Using GPAW with LDA, we screen 8 crystals of space group P2_13 one by one for a density of states near the Fermi level of 0.631 states/eV per atom within 0.020 states/eV per atom. From earlier calculations, the candidates have the following mean nearest-neighbour distances:

```
candidate  mean nearest-neighbour distance (Å)
AlRu                                      2.43
PdSi                                      2.53
AlCo                                      2.34
PtGe                                      2.54
ReSi                                      2.38
AlPt                                      2.58
NiSi                                      2.33
MnSi                                      2.24
```

Guided by earlier results, in which crystals of space group P2_13 with a larger mean nearest-neighbour distance mostly show a lower density of states near the Fermi level, the search proceeds accordingly. The first candidate, AlCo, gives 0.744 states/eV per atom. The value is too high. ReSi, with a larger mean nearest-neighbour distance (2.38 Å), gives 0.637 states/eV per atom. This crystal meets the target of 0.631 states/eV per atom, ending the search after two runs.